A crystal with the wanted mean nearest-neighbour distance among crystals of space group Cm that contain phosphorus

The question was which of these 9 crystals of space group Cm that contain phosphorus has a mean nearest-neighbour distance of 2.4370 Å, give or take 0.0040 Å. I ran the candidates one by one with PBEsol in VASP. Each candidate's mean atomic mass was already available:

```
candidate,mean atomic mass (u)
Al2In4SbP5,65.8
Ga5As4P,67.9
Ca2Si2P3Br3,46.9
Al3Ga2As2P3,46.3
Al6GaP7,32.0
Al5GaAs4P2,47.2
AlGa4InAs5P,68.9
As2PN5,31.4
Al4In2Sb4AsP,77.5
```

Earlier results for crystals of space group Cm that contain phosphorus show that those with a higher mean atomic mass mostly have a larger mean nearest-neighbour distance. I used that to pick the next candidate.

First up was Ga5As4P. The result was 2.4134 Å. That is too low, so I picked a crystal with a higher mean atomic mass: AlGa4InAs5P, at 68.9 u. It gave 2.4350 Å. This one fits, so I stopped here.